The task is to find the biaxial strain in the (10-10) plane at which Ti2GaCuO6 (R3) has a density of 5.113 g/cm³, within 0.010 g/cm³. The calculations are carried out with MACE-MPA-0 in MACE. The set of available settings is limited to -3.6, -2.4, -1.2 and 0 %.

Starting at -3.6 %, we obtain 5.311 g/cm³.

The value so far is too high. Since stretching a crystal usually lowers its density, the next setting should be -2.4 %, which gives 5.245 g/cm³.

A straight line through the last two runs reaches the target at about 0.0 %. The nearest available setting is 0 %, which gives 5.112 g/cm³.

This result is close enough to the target, so no further runs are needed.